This search looks for the share of Zn replaced by Hg that gives ZnSe (wurtzite) a lattice parameter b of 7.11 Å, within 0.03 Å. All runs use HSE06 in the unnamed code. Calculations can be done for 0, 25, 50, 75 and 100 % and for no other settings.

The search starts at 50 %, which gives 7.28 Å. This is too high. One run does not show which way to go, so a second run is made at 25 %. It gives 7.12 Å. The target was 7.11 Å. This result is within the tolerance. No further runs are needed.